At what pressure does Ba2LaRuO6 (R-3) reach a volume per atom of 15.20 Å³, within 0.05 Å³? I addressed this with a series of PET-OMat-S+D3(BJ) calculations in UPET 0.3.1. Calculations can be carried out only at the following settings: 0, 2.5, 5 and 10 GPa.

I started the search at 0 GPa, which gave 15.76 Å³. It is known that pressure lowers the volume per atom. As my value so far was too high, I moved to 2.5 GPa, where the calculation gave 15.46 Å³.

The last two runs, joined by a straight line, point to about 4.7 GPa. At 5 GPa, the closest available setting, I obtained 15.19 Å³. With this value inside the tolerance, I stopped the search after three runs in total.